Using MACE-MPA-0 in MACE, we calculated the bulk modulus for one candidate at a time in order to find which of 9 crystals with the zinc-blende structure reaches 50 GPa within 5 GPa.

The table below gives the mean nearest-neighbour distance of every candidate as known from previous calculations.

| candidate | mean nearest-neighbour distance (Å) |
|---|---|
| HgTe | 2.888 |
| SnC | 2.185 |
| AlN | 1.909 |
| MgTe | 2.810 |
| NbC | 2.095 |
| AlAs | 2.476 |
| SiSn | 2.607 |
| AlP | 2.377 |
| BAs | 2.081 |

For crystals with the zinc-blende structure, previous calculations indicate that those with a larger mean nearest-neighbour distance mostly have a lower bulk modulus, and the next candidate was chosen on this basis.

The search started with SnC, yielding 134 GPa. Since the value was too high, SiSn was calculated next, its mean nearest-neighbour distance of 2.607 Å being larger. The result was 70 GPa. Linear estimation from the two most recent results points to a mean nearest-neighbour distance of about 2.739 Å. Among the remaining crystals, MgTe, with 2.810 Å, is closest and gave 36 GPa. On the basis of the results obtained so far and the rule that guided the search, the sought crystal should have a mean nearest-neighbour distance between 2.607 Å and 2.810 Å. None of the untried candidates falls within this range. The closest value found was that of MgTe, at 36 GPa.